# Target effective electron mass among crystals of 5 elements

Which of 9 crystals of 5 elements has an effective electron mass of 0.219 mₑ, within 0.020 mₑ? Candidates were calculated one at a time with r2SCAN in GPAW.

The candidates, with their band gap from earlier calculations, were as follows.

| candidate | band gap (eV) |
|---|---|
| MgZn3Cd4Te5Se3 (Pm) | 1.153 |
| BaSrScNbO6 (R3) | 3.380 |
| MgZn2CdSi2O8 (C2/m) | 2.994 |
| CaZrHfPbO6 (F-43m) | 3.605 |
| TaAlSiGeO8 (I-4m2) | 4.297 |
| SrCaZrHfO6 (F-43m) | 4.082 |
| Li2HgSiTeSe3 (Cc) | 1.348 |
| Si4GeSn2PbO16 (Cm) | 2.288 |
| Mg7Zn2CdSe4S6 (P1) | 2.770 |

The candidates were ordered using earlier results for crystals of 5 elements: in those, a larger band gap mostly meant a larger effective electron mass.

1. For Li2HgSiTeSe3, the first candidate, the effective electron mass came out as 0.148 mₑ.
2. The value was below the target. A larger band gap was needed, and Mg7Zn2CdSe4S6, at 2.770 eV, gave 0.232 mₑ.

Mg7Zn2CdSe4S6 gave 0.232 mₑ, which met the target. In all, two runs were made.